The question is which of the 8 crystals of the WC type reaches a lattice parameter a of 3.2414 Å within 0.0200 Å. Each candidate gets its own calculation with TPSS in VASP.

The mean atomic mass of each candidate is listed below. These values are already known.

```
candidate	mean atomic mass (u)
InN	64.4
CrN	33.0
MoN	55.0
PbAs	141.1
PbBi	208.1
TaN	97.5
VN	32.5
NbN	53.5
```

Earlier results for crystals of the WC type show that a higher mean atomic mass mostly goes with a larger lattice parameter a. This guides the choice among the candidates.

The first candidate is CrN. Its lattice parameter a comes out at 2.6717 Å. The value is too low. So the next pick is PbAs, whose mean atomic mass is higher, at 141.1 u. It gives 3.3158 Å. This is above the target. A candidate with a lower mean atomic mass is needed, and InN (64.4 u) is chosen. It gives 3.2367 Å. Its value meets the target of 3.2414 Å. This is the crystal that was looked for.